Which of these 13 crystals with the zinc-blende structure reaches a band gap of 6.1 eV (within 0.1 eV)? We check one candidate after another with AM05 calculations in Elk. All geometries were relaxed with PBEsol beforehand. The table below gives the mean atomic mass of each candidate, which is known beforehand.

| candidate | mean atomic mass (u) |
|---|---|
| SiGe | 50.4 |
| LiCl | 21.2 |
| ZnTe | 96.5 |
| CdTe | 120.0 |
| ZnS | 48.7 |
| SnC | 65.4 |
| BeSe | 44.0 |
| HgSe | 139.8 |
| InN | 64.4 |
| InAs | 94.9 |
| AlAs | 51.0 |
| AgCl | 71.7 |
| HfC | 95.3 |

Earlier results for crystals with the zinc-blende structure show that those with a higher mean atomic mass mostly have a smaller band gap. We use that to pick the next candidate.

Our first calculation is for SnC. The result is 0.9 eV. That is too low, so we pick a crystal with a lower mean atomic mass next: BeSe, whose mean atomic mass is 44.0 u. It gives 2.6 eV. That is too low. The next candidate, LiCl, has a lower mean atomic mass (21.2 u) and gives 6.1 eV. So this crystal matches within the tolerance, and the search stops here.